### Matching a required effective electron mass within crystals that contain selenium

The aim is to find which of 15 crystals that contain selenium has an effective electron mass of 0.05 mₑ, to within 0.01 mₑ. The effective electron mass is calculated for one candidate at a time with LDA in VASP.

The minimum direct gap of each candidate, known from earlier calculations, is listed below.

| candidate | structure | minimum direct gap (eV) |
|---|---|---|
| Zn5CdSe3S3 | Cm | 1.0 |
| Cd4SnSeS4 | I-4m2 | 0.8 |
| Al3GaSe6 | R3 | 0.8 |
| Cd3TeSeS | Imm2 | 0.4 |
| Na2CdSe2O6 | R-3m | 3.9 |
| NaTaSeS | P-6m2 | 1.0 |
| BiSeI | Pnma | 1.4 |
| B2SeC | I-42d | 0.6 |
| Zn3Be2Te4Se | Imm2 | 1.5 |
| Ga4TeSe2S | R3m | 0.6 |
| ScAlGa2Se6 | R3 | 0.8 |
| MgZnSe2 | R3m | 1.6 |
| Mg6Te4SeS | P3 | 1.9 |
| Zn6Te4SeS | P3 | 0.7 |
| K2Ge2Se5 | C2/c | 1.2 |

In earlier results for crystals that contain selenium, those with a larger minimum direct gap have mostly had a larger effective electron mass. This trend, which holds for crystals that contain selenium, is used to guide the choice.

Zn3Be2Te4Se is tried first and gives 0.38 mₑ.

Since this lies above the target, the next candidate is Cd3TeSeS, with a smaller minimum direct gap of 0.4 eV. It gives 0.05 mₑ.

This crystal is therefore the one that was looked for, and no further candidates need checking.